# Minimum direct gap across crystals that contain gallium: a screening study

The question is which of 12 crystals that contain gallium has a minimum direct gap of 1.989 eV, within 0.050 eV. The minimum direct gap is calculated for one candidate at a time with PBE0 in PySCF 2.15.1. Relaxation of the crystal structures had been done beforehand with r2SCAN.

Each candidate's mean atomic mass, known beforehand, appears in the table below.

```
candidate           mean atomic mass (u)
Al2GaAs3 (P3m1)                    58.08
Al2GaP2N (P3m1)                    33.27
Ga3AsN4 (P3m1)                     42.51
AlGaInN3 (P3m1)                    42.26
Al2GaInSbAsP2 (Cm)                 62.14
Ga4SbAsP2 (P-42m)                  67.19
AlGaInSb3 (P3m1)                   96.13
GaAgSe2 (I-42d)                    83.88
GaAgTe2 (I-42d)                   108.20
GaB2As3 (P3m1)                     52.68
AlGaCu2O4 (P-3m1)                  35.97
Al2GaSb3 (I-4m2)                   81.49
```

Earlier results for crystals that contain gallium show that those with a higher mean atomic mass mostly have a smaller minimum direct gap, and this guides the choice.

The search opens with AlGaInN3, which gives 2.627 eV. Since the result is above the target, the next candidate has a higher mean atomic mass. The choice is Al2GaInSbAsP2 (62.14 u), which gives 1.261 eV. Linear estimation from the last two results suggests a mean atomic mass of about 51.55 u. With 52.68 u, GaB2As3 is the nearest candidate left. It yields 2.002 eV. This crystal is the one the search was looking for, found after three runs.